This memo sets out a search for the share of B replaced by Al giving BN (zinc blende) a mean nearest-neighbour distance of 1.73 Å within 0.01 Å, using PBE calculations in VASP 6.6.1. Only the settings 0, 25, 50, 75 and 100 % are available for calculation.

The first run, at 50 %, gives 1.70 Å.

Too low, and the direction is not yet known, so a second point was taken at 100 %, giving 1.91 Å.

The results at 50 % and 100 % straddle the target. A run at 75 %, in between, gives 1.75 Å.

Neither 50 % nor 75 % gives a result within tolerance, although the target of 1.73 Å lies between them and no setting sits between the two. The closer of the pair is 75 %, with 1.75 Å. Interpolating linearly gives an estimate of about 65 %.